How to tune the lattice parameter a of Ca2ZrTiO6 (P4/mmm) through the pressure

For Ca2ZrTiO6 (P4/mmm), we want to find the pressure at which the lattice parameter a comes to 3.973 Å, within 0.004 Å. We answer this with calculations using PBE in Quantum ESPRESSO. To answer this, we work with a short list of settings: 0, 3, 6 and 9 GPa. No other settings can be used for the runs.

The first run, at 0 GPa, gives 4.033 Å. Let us use what we know from physics. The current value is too high, and pressure usually shortens the lattice parameters. That points us toward 3 GPa, and the calculation gives 4.009 Å. The last step went the right way but not far enough, so the next run is at 9 GPa, further on. It gives 3.966 Å. Since the target is between what we found at 3 GPa and at 9 GPa, we next run at 6 GPa, which sits between these settings. The result is 3.987 Å. Between 6 GPa and 9 GPa there is no further setting to try, and the target of 3.973 Å falls between their results. Since neither lies within the tolerance, no setting matches. Of the two, 9 GPa comes closest, giving 3.966 Å. Joining the two results by a straight line, we would reach the target at about 8.0 GPa.